Unnamed-code calculations with PBE guide the search. The target is a minimum direct gap of 3.51 eV for MgS (rock salt), within 0.01 eV. We vary the shear strain ε_xy. We restrict the search to the settings we can compute, which are 0, +0.29, +0.57, +0.86, +1.14, +1.43, +1.71 and +2 %.

We start at +1.14 %. The result is 3.49 eV. We fall short of the target. A second run at 0 % shows the direction. It gives 3.60 eV. We draw a straight line through the last two results. It hits the target near +0.93 %. We run at +0.86 %, the closest setting, and get 3.52 eV. We are within the tolerance now, and the search stops after three runs.